# Hf3TaNb2C6 (P-3m1): finding the biaxial strain in the (11-20) plane that gives a chosen mean nearest-neighbour distance

We seek the biaxial strain in the (11-20) plane at which the mean nearest-neighbour distance of Hf3TaNb2C6 (P-3m1) comes to 2.232 Å, within 0.003 Å. Each run is a calculation with PET-MAD-S 1.6 in UPET. Runs are possible at -2.4, -1.2, 0, +1.2 and +2.4 % and at no other setting.

We begin at +1.2 %. The result is 2.265 Å. The current value is too high. Since stretching a crystal usually moves its atoms apart, the setting should move accordingly. The next run uses −1.2 %. Its value is 2.233 Å. The result falls within the tolerance around the target. The search is complete after two runs.